### The biaxial strain in the (0001) plane that gives MgSiN2 (R3m) a chosen band gap

The band gap of MgSiN2 (R3m) should come to 2.829 eV, within 0.030 eV. The biaxial strain in the (0001) plane that achieves this is sought with HSE06@PBE in GPAW. The crystal structures were relaxed beforehand with PBE. Runs are possible only at -1.5, 0, +1.5 and +3 %.

Starting at -1.5 % yields 3.000 eV. Already at an end of the range, the first run gave a value that is too high. That leaves settings on one side only. Next is 0 %, which gives 2.847 eV. Here the search ends, since the result is within the tolerance.